### Adjustment of the thickness of a film with (10-11) faces for a chosen surface energy of MgB2 (P6/mmm)

I searched for the thickness of a film with (10-11) faces at which the calculated surface energy of MgB2 (P6/mmm) equals 2.089 J/m² within 0.006 J/m². All runs used r2SCAN+rVV10 in the unnamed code. Only a fixed set of settings could be run, namely 6.3, 8.5, 10.6 and 12.7 Å.

A first run at 8.5 Å resulted in 2.120 J/m². Too high a value and no indication of direction led to a second run, at 10.6 Å, which yielded 2.103 J/m². The change was in the right direction but too small. A run at 12.7 Å gave 2.089 J/m². Since this value lies within the tolerance, no further runs were needed, and the search took three runs in total.